At which pressure does the density of Ti3Bi4O12 (I4/mmm) come to 8.466 g/cm³, within 0.020 g/cm³? This is determined with PET-MAD-S 1.6 in UPET. The accessible settings are limited to 0, 2.5, 5 and 7.5 GPa.

We start at 0 GPa, which gives 8.195 g/cm³. Because pressure raises the density, a value that is too low calls for 5 GPa. This gives 8.478 g/cm³. This is within tolerance: 5 GPa gives 8.478 g/cm³, found in two runs.